Among 10 crystals that contain yttrium, one with a density of states near the Fermi level of 0.54 states/eV per atom, within 0.03 states/eV per atom, was searched for by calculating candidates one by one with vdW-DF-C09 in SIESTA. The volume per atom of each candidate, known from earlier calculations, is listed in the following table.

```
candidate,structure,volume per atom (Å³)
Y3Sc3FeSb2,Amm2,23.518
LuYGa2In4,Pmm2,22.039
YAl2Si2,P-3m1,19.898
Y2In,P6_3/mmc,27.247
KYNb2O6,I-42m,12.432
YZrHf2,P-6m2,23.521
Y2Mg3Cd5,Amm2,23.668
YGa2,P6/mmm,20.374
YIn3,Cu3Au type,24.042
YInAu2,Heusler,20.526
```

In earlier results for crystals that contain yttrium, those with a larger volume per atom were mostly found to have a higher density of states near the Fermi level, and the candidates were selected accordingly.

With YGa2 as the first candidate, the density of states near the Fermi level is 0.44 states/eV per atom.

With the value below the target, we turned to LuYGa2In4, whose volume per atom is larger at 22.039 Å³, giving 0.40 states/eV per atom.

This step, to LuYGa2In4, went against the rule of thumb, indicating that the volume per atom alone does not decide. The search was continued. Next, Y2Mg3Cd5 was chosen for its larger volume per atom of 23.668 Å³, since the previous value was too low. It yields 0.54 states/eV per atom.

Accordingly, this is the crystal being sought, found after three runs.